The aim here is to find, among 9 crystals that contain barium, one with a shear modulus of 18 GPa to within 1 GPa. Each candidate gets its own PET-OMAD-S calculation in UPET, one after the other. Here is the volume per atom of every candidate, as found in earlier calculations.

```
candidate,structure,volume per atom (Å³)
Ba2Ag2CS,P-6m2,23.1
BaSrTe2,P4/mmm,39.2
BaWO3,cubic perovskite,13.1
K2Ba3SrCa2,R3m,55.6
Ba2SrHg3,P-3m1,32.9
Ba3Ge2,P4_32_12,32.9
BaO,NiAs type,20.1
BaZn2Si2,I4/mmm,19.8
BaSrPd4P4,C2/m,17.8
```

We lean on earlier results for crystals that contain barium, in which a larger volume per atom mostly goes together with a lower shear modulus.

Our first calculation, for Ba2SrHg3, gives 15 GPa.

Since we fell short, the next candidate is Ba2Ag2CS, whose volume per atom is smaller at 23.1 Å³. It comes out at 19 GPa.

That matches the target of 18 GPa, so this crystal is our answer and the search is done.